### Share of S replaced by Se and the lattice parameter a of Cd4TeS3 (Pmm2)

This part of the data set records a search for the share of S replaced by Se that brings the lattice parameter a of Cd4TeS3 (Pmm2) to 4.47 Å, to within 0.01 Å, using calculations with PET-OMat-S in UPET. Because runs are possible only at 0, 33.3, 66.7 and 100 %, any setting outside this list lies beyond what the data set can address.

The search begins at 0 %, where the result is 4.32 Å. The search began at one end of the settings, where the result turned out too low. Only one direction was left open after that, and the following run, at 33.3 %, gave 4.36 Å. Since the last change helped but did not go far enough, the next calculation is placed at 66.7 %, beyond the previous setting. It gives 4.41 Å. That step moved toward the target without reaching it. Going further in the same direction, the run at 100 % gives 4.46 Å. This meets the target of 4.47 Å within the tolerance, and the search stopped after four runs in total.